At which biaxial strain in the (10-10) plane does the volume per atom of ZnCdO2 (P3m1) come to 13.806 Å³, to within 0.010 Å³? This is answered here by PBEsol calculations using Quantum ESPRESSO. The available settings are restricted to -0.75, 0, +0.75 and +1.5 %.

The initial run is carried out at 0 % and gives 13.870 Å³.

So far the value is too high. It is known that stretching a crystal usually gives it more volume, and the search is therefore moved to -0.75 %, where 13.803 Å³ results.

With this result inside the tolerance, the search is complete after two runs.

The exact target, 13.806 Å³, corresponds to about -0.716 % when the runs are interpolated.